**Which strain along [0001] under uniaxial stress gives MgPbSeS (R3m) the wanted density**

Finding the strain along [0001] under uniaxial stress at which the density of MgPbSeS (R3m) is 6.237 g/cm³, within 0.005 g/cm³, took several PBEsol calculations in VASP 6.6.1, which I describe below. Runs are possible only at -2.4, -1.2, 0, +1.2 and +2.4 %, so that is the set of settings to choose from.

I started at -2.4 % and got 6.259 g/cm³. Since the value was too high and stretching a crystal usually lowers its density, the sensible next step was 0 %. It gave 6.210 g/cm³.

A linear estimate from the last two runs gives roughly -1.3 %, and since -1.2 % is the nearest available setting, I ran that and obtained 6.235 g/cm³. Since this lies within the tolerance, the search was complete after three runs.